Goal: find one of 12 crystals that contain tantalum with a formation energy of -2.169 eV/atom, within 0.080 eV/atom. Candidates are calculated one by one with PBEsol in GPAW 26.7.0.

For each candidate, the mean nearest-neighbour distance is known from earlier calculations. The table shows these values.

```
candidate     structure  mean nearest-neighbour distance (Å)
TaNb3P4            Pmmm                                 2.49
Ta4Si3Ge           Pmmm                                 2.58
K2TaBr6           Fm-3m                                 2.79
TaW3Mo2B2P2          Pm                                 2.27
Ba3Ta4Pb3S16       C2/m                                 2.42
KTaO3              Cmcm                                 2.02
TaBrO2           P4/mmm                                 2.10
TaNb             P4/nmm                                 2.83
TiTaNbSi3          I4mm                                 2.52
ScTaCd2As2         F222                                 2.78
TiTaAl6           P-6m2                                 2.77
Ta3W2C5            C2/m                                 2.18
```

For crystals that contain tantalum, earlier results link the two properties. Those with a larger mean nearest-neighbour distance mostly have a higher formation energy. The next candidate is chosen on this basis. The search begins with ScTaCd2As2, which gives -0.130 eV/atom. The result is above the target. Next is TaBrO2, whose mean nearest-neighbour distance is smaller, at 2.10 Å. It gives -2.134 eV/atom. This is the crystal the search looked for.